Which of the 13 crystals that contain fluorine has a minimum direct gap of 4.85 eV? A result within 0.20 eV is accepted, and the minimum direct gap is obtained for each candidate separately from r2SCAN calculations in GPAW 26.7.0. The table below lists the formation energy of the candidates, taken from earlier calculations.

```
candidate	structure	formation energy (eV/atom)
BeF2	P6_222	-3.438
CsPbF3	cubic perovskite	-2.693
ScCuNF	P3m1	-1.594
BaMnSbF	P4/nmm	-2.077
RbNaF2	P4/mmm	-2.734
MnPbSbF	P4/nmm	-1.019
CdF2	fluorite	-2.477
YOF	R-3m	-4.232
CsGeF3	R3c	-2.624
Sr2AsF	P4/mmm	-2.381
ZnF2	Pbcn	-2.569
Ag5Br4F	I4/mmm	-0.606
Cs3PdF5	P4/mbm	-2.472
```

For crystals that contain fluorine, earlier results indicate that the minimum direct gap is mostly smaller where the formation energy is higher. This trend is used in choosing the next candidate.

The search is begun with YOF, for which 5.52 eV is obtained. The value lies above the target. A candidate with a higher formation energy is therefore needed, and BeF2, with -3.438 eV/atom, is calculated, giving 8.95 eV. The result for BeF2 has moved away from the target, contrary to the rule of thumb, so the formation energy is evidently not all that matters. The search is nevertheless continued. A value above the target calls for a crystal with a higher formation energy. The choice falls on BaMnSbF (-2.077 eV/atom), which yields 1.13 eV. Drawing a straight line through the two most recent results places the target near a formation energy of -2.724 eV/atom. The candidate closest to this is RbNaF2 (-2.734 eV/atom), which yields 5.72 eV. From a linear estimate based on the last two results, the target should be met at a formation energy near -2.609 eV/atom. The closest candidate left is CsGeF3, with -2.624 eV/atom, for which 4.73 eV is obtained. This crystal is therefore the one sought, and the search is ended.